# Which biaxial strain in the (0001) plane gives SiC (P6_3mc) the wanted volume per atom

To find the biaxial strain in the (0001) plane that gives SiC (P6_3mc) a volume per atom of 10.149 Å³ within 0.040 Å³, I ran r2SCAN calculations in VASP 6.6.1. Runs are possible only at -2, -1, 0, +1 and +2 %.

At +2 %, the first run gives 10.706 Å³. The value so far is too high. Since stretching a crystal usually gives it more volume, the next run was +1 %, which gave 10.514 Å³.

From a straight line through the last two points, the target falls at about -0.9 %. At -1 %, the nearest setting, the result is 10.136 Å³. This meets the target of 10.149 Å³ within the tolerance, and the search stops after three runs.